On the choice of pressure for a specified lattice parameter a in Sr2ZnWO6 (Fm-3m)

For Sr2ZnWO6 (Fm-3m), the pressure is sought at which the lattice parameter a equals 7.861 Å within a tolerance of 0.006 Å. The calculations use PBEsol in GPAW 26.7.0. At settings other than 0, 2, 4 and 8 GPa, no runs could be done.

A first run is made at 2 GPa. It gives 7.894 Å. It is known that pressure usually shortens the lattice parameters. With the current value too high, the search therefore moves to 4 GPa, where the result is 7.862 Å. The result therefore agrees with the target of 7.861 Å within the tolerance, and no further run is needed.